Question: at which biaxial strain in the (11-20) plane does the mean nearest-neighbour distance of WTeO6 (P6/mmm) reach 1.941 Å, within 0.002 Å? Calculations with PET-OMat-S in UPET answer it. The accessible settings are limited to -1.2, 0, +1.2 and +2.4 %.

First run: −1.2 %, giving 1.914 Å. The result so far is too low. As stretching a crystal usually moves its atoms apart, the search moves to +1.2 %, which yields 1.941 Å. This matches the target of 1.941 Å within the tolerance, so the search ends after two runs.